# Looking through crystals that contain cadmium for the target lattice thermal conductivity at 300 K

Task: among 13 crystals that contain cadmium, locate one whose lattice thermal conductivity at 300 K lies within 0.40 W/(m K) of 3.07 W/(m K). Each candidate gets its own PBEsol calculation in the unnamed plane-wave code.

For each candidate, the Debye temperature is already known from earlier calculations. The table collects these values.

| candidate | structure | elastic Debye temperature (K) |
|---|---|---|
| Zn3CdSeS3 | P3m1 | 289.11 |
| Mg2ZnCdS4 | P3m1 | 288.89 |
| CdAg2SiTe4 | I-42m | 171.36 |
| Zn3CdTe2Se2 | P3m1 | 212.70 |
| Cd5Te4Se | R3m | 163.74 |
| CdHgSeS | Pmm2 | 170.59 |
| TlCd2AgSe4 | I-42m | 163.71 |
| CdSe | wurtzite | 179.54 |
| Cd2HgS3 | P3m1 | 197.20 |
| CdO | wurtzite | 208.72 |
| Cd3TeSeS | Imm2 | 181.34 |
| Cd3Hg2Te5 | R3m | 149.48 |
| Cd5HgTe4Se2 | P3m1 | 156.48 |

Among crystals that contain cadmium, a higher Debye temperature mostly goes with a higher lattice thermal conductivity at 300 K, according to earlier results. The search uses this to pick candidates.

First candidate: Zn3CdSeS3. Its lattice thermal conductivity at 300 K comes out at 10.53 W/(m K).

Too high. We pick Cd2HgS3 with a lower Debye temperature of 197.20 K and obtain 3.02 W/(m K).

That settles it. This crystal is the one sought, found after two runs.